Screening crystals that contain zinc for a prescribed Young's modulus

The question to be answered is which of 13 crystals that contain zinc has a Young's modulus of 68.73 GPa, within 7.00 GPa. The Young's modulus is calculated for one candidate at a time with SevenNet-l3i5 in SevenNet 0.13.0.

For each candidate, the formation energy has been calculated previously. These values are collected in the table.

| candidate | formation energy (eV/atom) |
|---|---|
| Zn3Sn2O5 (Imm2) | -1.1782 |
| Zn5HgTe6 (P3m1) | -0.4224 |
| MgSc2ZnAl2O8 (Imm2) | -2.9013 |
| MgZn2CdTe4 (P3m1) | -0.5621 |
| MgZn4Se5 (R3m) | -0.8166 |
| Li2Zn2AgAu (P-6m2) | -0.3083 |
| Zn3CuO4 (Cm) | -1.1345 |
| ZnCd5Te3Se3 (Cm) | -0.5346 |
| MgZnCd3Te5 (Cm) | -0.5524 |
| ZnCu3O4 (Pm-3m) | -0.6411 |
| Zn13Cr (C2/m) | -0.0099 |
| Ca2Hf4ZnSnO12 (Immm) | -2.9564 |
| MgZnO2 (Pmc2_1) | -2.0387 |

Earlier results for crystals that contain zinc show a tendency for a higher formation energy to go with a lower Young's modulus, and this tendency guides the search.

The search is begun with Zn5HgTe6, for which 46.14 GPa is obtained. A value below the target calls for a crystal with a lower formation energy. The choice falls on MgZn4Se5 (-0.8166 eV/atom), which yields 50.30 GPa. If the last two results are joined by a straight line, the target corresponds to a formation energy of roughly -2.5630 eV/atom. Among those not yet calculated, MgSc2ZnAl2O8 (-2.9013 eV/atom) is nearest, and the result is 200.83 GPa. Drawing a straight line through the two most recent results places the target near a formation energy of -1.0718 eV/atom. The candidate closest to this is Zn3CuO4 (-1.1345 eV/atom), which yields 69.39 GPa. The crystal sought has thus been found, after four runs.